Matching a target mean nearest-neighbour distance within a set of crystals that contain gold

Search among 14 crystals that contain gold for a mean nearest-neighbour distance of 2.5301 Å, within 0.0200 Å. Method: PET-OMAD-S in UPET 0.3.1, one candidate per run. Candidates, with mean atomic mass as already known:

| candidate | structure | mean atomic mass (u) |
|---|---|---|
| Zn3Cu7Au2 | P321 | 86.24 |
| MgZnAu2Pt8 | Cm | 170.36 |
| AuPdSn2 | P-3m1 | 135.20 |
| Mg4AgAu3Sb4 | P-43m | 106.92 |
| InAu3 | Cu3Au type | 176.43 |
| YAuPb | half-Heusler | 164.36 |
| Cu3Au2Sn | C2 | 117.21 |
| V8Au | I4/mmm | 67.17 |
| InAu2Sn | P-3m1 | 156.87 |
| CdAuGe8 | Cmmm | 89.04 |
| NaAuTe | P4/nmm | 115.85 |
| Au3As | Cu3Au type | 166.46 |
| Cs2Au2Br3Cl3 | Fmm2 | 100.58 |
| InAuSn | Amm2 | 143.50 |

The choice relies on earlier results for crystals that contain gold: where the mean atomic mass is higher, the mean nearest-neighbour distance is mostly larger.

Candidate 1, Zn3Cu7Au2: mean nearest-neighbour distance 2.5847 Å.

Too high. Next is V8Au, with the lower mean atomic mass of 67.17 u, giving 2.5175 Å.

This crystal satisfies the search for 2.5301 Å. Total: two runs.